## Which of the crystals that contain silicon has the wanted Young's modulus?

Which of 15 crystals that contain silicon has a Young's modulus of 295.0 GPa, within 10.0 GPa? The Young's modulus is calculated with PBEsol in the unnamed code, one candidate at a time.

For each candidate, the volume per atom was obtained in earlier calculations. The values are collected here.

```
candidate,volume per atom (Å³)
HfTiSi2S8 (I-4m2),19.7
Zn3Si2GeP6 (C2),19.0
Ti2NbSi4Ge2 (C222),14.5
Hf3TaSiC (Aem2),15.7
SiSn6O8 (F-43m),18.2
Ag2SiO3 (Pmmn),12.6
SiGe2SnO8 (Imm2),9.7
NiIrSi2 (Pmc2_1),13.0
Si5GeSnC5 (Pm),12.6
MgAg2SiSe4 (I-42m),24.6
Hf3Si3N8 (R3),11.5
Si7GeC8 (Pm),10.5
HfSi5N8 (R-3m),9.2
TiNb2Si2 (P4/mbm),15.3
Si2GeSn (Fmm2),25.3
```

To pick the next candidate, we use a trend seen in earlier results for crystals that contain silicon: a larger volume per atom mostly comes with a lower Young's modulus. The search begins with SiSn6O8, whose Young's modulus is 54.7 GPa. Since the result is too low, we pick a crystal with a smaller volume per atom, namely SiGe2SnO8 (9.7 Å³), and get 323.7 GPa. Taking a straight line through the last two points, the target falls at a volume per atom of about 10.6 Å³. Nearest among the rest is Si7GeC8 at 10.5 Å³, giving 424.7 GPa. The result for Si7GeC8 moved away from the target, against the rule of thumb, so volume per atom is not all that counts. The search goes on. Since the result is too high, we pick a crystal with a larger volume per atom, namely Hf3TaSiC (15.7 Å³), and get 298.8 GPa. Here the search ends, since this is the crystal we wanted.